# Finding the biaxial strain in the (001) plane at which Si3Ge4Sn2C (Imm2) reaches a given density

We want to find the biaxial strain in the (001) plane that brings the density of Si3Ge4Sn2C (Imm2) to 4.94 g/cm³, with a tolerance of 0.01 g/cm³, using PBEsol calculations in VASP. The setting cannot be varied freely here, because results can be obtained at -1, 0, +1 and +2 % and at no other values.

Our first run is made at 0 %, and it gives 4.88 g/cm³.
At this stage the value is too low. It is known that stretching a crystal usually lowers its density, and so the setting -1 % should bring the value closer to the target. The run gives 4.94 g/cm³.
This falls within the tolerance, and with it the search ends after two runs in all.